We have 10 films that contain aluminium, and we want the one whose surface energy comes to 1.23 J/m², give or take 0.05 J/m². Each candidate gets its own PET-OMat-S+D3(BJ) calculation in UPET 0.3.1. The table below lists the mean nearest-neighbour distance for each candidate, taken from earlier calculations.

| candidate | crystal structure | film | mean nearest-neighbour distance (Å) |
|---|---|---|---|
| LaAlO3(100) | I4/mcm | 5.4 Å | 1.9517 |
| Al2PN(11-20) | R3m | 3.4 Å | 1.9323 |
| Al2GaAsP2(11-20) | P3m1 | 3.9 Å | 2.3285 |
| Al2O3(0001) | R-3c | 10.9 Å | 1.8107 |
| Al5P4N(100) | Imm2 | 5.6 Å | 2.1480 |
| AlB3As2P2(010) | Cm | 8.5 Å | 2.0294 |
| Al2Ga3P5(100) | I-4m2 | 5.8 Å | 2.3417 |
| Al2InSb2As(010) | Cm | 8.7 Å | 2.5585 |
| Al2GaN3(11-20) | P3m1 | 4.7 Å | 1.8345 |
| AlBPN(11-20) | P3m1 | 9.5 Å | 1.7184 |

Among films that contain aluminium, earlier results show that a larger mean nearest-neighbour distance mostly comes with a lower surface energy. This guides which candidate we try next.

First up is LaAlO3(100), with a surface energy of 1.49 J/m². The result exceeds the target. The next choice, Al5P4N(100), has a larger mean nearest-neighbour distance of 2.1480 Å and gives 1.19 J/m². This is the crystal we were looking for, so the search ends here.